Search over pressure for a chosen volume per atom of Li2AgGe (R-3m)

Goal: find the pressure that brings the volume per atom of Li2AgGe (R-3m) to 14.82 Å³, give or take 0.06 Å³. Method: r2SCAN, code: the unnamed code. Calculations can be done at 0, 1.5, 3 and 6 GPa, and at no other setting.

A first calculation at 0 GPa yields 15.20 Å³.

The current result is too high. It helps to recall that pressure lowers the volume per atom. Following that, we moved to 1.5 GPa, with a result of 14.83 Å³. 14.83 Å³ at 1.5 GPa meets the target of 14.82 Å³, so we stop here after two runs.